## Comparing crystals of space group Pmm2 against a target mean nearest-neighbour distance

Calculations with LDA, run in VASP 6.6.1, are made one candidate at a time to find which of 11 crystals of space group Pmm2 reaches a mean nearest-neighbour distance of 2.401 Å, within 0.030 Å.

Already available for all candidates is the mean atomic mass, shown in the table.

```
candidate     mean atomic mass (u)
AlGaIn2As2P2                    67
NaLiTa2O6                       49
AgPtMo2                        124
Al2B2AsPN2                      26
Co5Ru3                          75
SrTiSeO2                        49
NbVCN                           42
AlGa3SbAs3                      73
Nb3Al2W3                       111
La2ScNb                        104
Sc2AlInN4                       36
```

Among crystals of space group Pmm2, a higher mean atomic mass mostly goes with a larger mean nearest-neighbour distance, according to earlier results. The search uses this to choose the next candidate.

The search begins with Sc2AlInN4. Its mean nearest-neighbour distance is 2.152 Å. Since the value is too low, we turn to SrTiSeO2, with a higher mean atomic mass of 49 u. The result is 2.165 Å. To bring the value up, the search moves to a higher mean atomic mass. With 73 u, AlGa3SbAs3 is chosen, and it gives 2.467 Å. A linear estimate from the last two results places the target near a mean atomic mass of 68 u. The closest remaining candidate is AlGaIn2As2P2 (67 u), which yields 2.430 Å. This is the crystal that was sought, and no further candidates need to be checked.